Target: an electron affinity of 0.8 eV ± 0.1 eV. Candidates: 16 films with (110) faces. Method: HSE06@PBE, GPAW, one candidate per run. Structural relaxation preceded these calculations and was done with PBEsol. For each candidate, the band gap is already available from previous calculations, as follows.

```
candidate      crystal structure                    film  band gap (eV)
MgCdS2(110)               P4/mmm                  15.9 Å           1.14
MgSiP2(110)                I-42d                   8.1 Å           1.83
Rb4HCl3(110)              P4/mmm                  12.9 Å           3.87
GaAlN2(110)               P4/mmm                  12.4 Å           2.04
LuPO4(110)              I4_1/amd                   9.6 Å           6.53
InAlN2(110)                I-42d                   5.0 Å           1.76
MgS(110)               rock salt                   7.3 Å           2.85
BPC2(110)                 P222_1                   8.6 Å           0.86
LiI(110)               rock salt                   6.3 Å           4.10
Na4H3F(110)               P4/mmm                   9.5 Å           4.26
BeTe(110)            zinc blende                  17.8 Å           2.23
PbS(110)               rock salt                   8.3 Å           1.93
AlGaInP3(110)             C222_1                  15.9 Å           1.40
ZnO(110)             zinc blende                   9.7 Å           2.78
AlAs(110)            zinc blende                  18.1 Å           1.57
InSb(110)                      –  9 Å, Sb at the surface           1.22
```

For films with (110) faces, previous results show that the electron affinity is mostly smaller where the band gap is larger. The next candidate is chosen with this in mind. The first candidate is BPC2(110), and its electron affinity comes out at 4.4 eV. Above target. Next: Na4H3F(110), larger band gap (4.26 eV). Result: 0.8 eV. This crystal is therefore the one sought, and no further candidates are examined.